### Tuning the effective hole mass of SiGe2SnO8 (Immm) by strain along [001] under uniaxial stress

We looked for the strain along [001] under uniaxial stress at which the effective hole mass of SiGe2SnO8 (Immm) comes to 1.408 mₑ, allowing a tolerance of 0.007 mₑ. Each run used PBE+D3 in SIESTA 5.4.2. The crystal structures were relaxed beforehand with PBEsol, a different method from the one used for the values here. Bear in mind that we can only look at 0, +1.5, +3 and +4.5 %, since those are the settings for which runs can be done here.

A first calculation at 0 % yields 1.349 mₑ.

The first run sat at one end of the available settings and its value came out too low. That leaves only the settings on one side, so the next run uses +3 %, which gives 1.441 mₑ.

A straight-line estimate through the last two runs lands at about +1.9 %. Since +1.5 % is the nearest available setting, that was run next, giving 1.406 mₑ.

With 1.406 mₑ at +1.5 %, the target of 1.408 mₑ is met. In total the search used three runs.